The task is to find, among 15 silver-doped crystals, one with a change in volume per atom of 3.0 % within 0.2 %. The change in volume per atom is calculated with PBEsol in VASP 6.6.1, candidate by candidate. The distance to the site's neighbours of each candidate is known from earlier calculations:

| candidate | crystal structure | defect | mean distance to neighbours (Å) |
|---|---|---|---|
| LiMg7 | P-6m2 | Ag-doped, cell of 24 atoms | 3.06 |
| CdZnS2 | P3m1 | Ag-doped, cell of 36 atoms | 2.45 |
| MgGeAs2 | I-42d | Ag-doped, cell of 40 atoms | 2.55 |
| In2Hg5Te8 | I-4m2 | Ag-doped, cell of 30 atoms | 2.72 |
| CoNi3Si8 | Pm-3m | Ag-doped, cell of 24 atoms | 2.49 |
| GeO2 | I4_1/amd | Ag-doped, cell of 30 atoms | 2.02 |
| LaIn5Ir | P4/mmm | Ag-doped, cell of 28 atoms | 2.84 |
| Cu2HgBr4 | I-42m | Ag-doped, cell of 35 atoms | 2.63 |
| ZrHfTi2Si8 | Pm | Ag-doped, cell of 24 atoms | 2.77 |
| Cs2NaAlCl6 | Fm-3m | Ag-doped, cell of 40 atoms | 2.72 |
| Mg5Au | R32 | Ag-doped, cell of 24 atoms | 3.05 |
| ZnCd3Se4 | P-43m | Ag-doped, cell of 32 atoms | 2.58 |
| Ba6Ni5O15 | R32 | Ag-doped, cell of 26 atoms | 2.14 |
| Li | hcp | Ag-doped, cell of 72 atoms | 2.90 |
| Si3GeO8 | Cmmm | Ag-doped, cell of 48 atoms | 1.99 |

In earlier results for silver-doped crystals, the change in volume per atom is mostly smaller where the distance to the site's neighbours is larger. This is used to pick candidates.

Ag-doped ZnCd3Se4 comes first and gives 0.7 %. The value falls short, so we choose a smaller distance to the site's neighbours. Ag-doped GeO2, with 2.02 Å, gives 2.8 %. This crystal fits the target within tolerance, so the search stops here.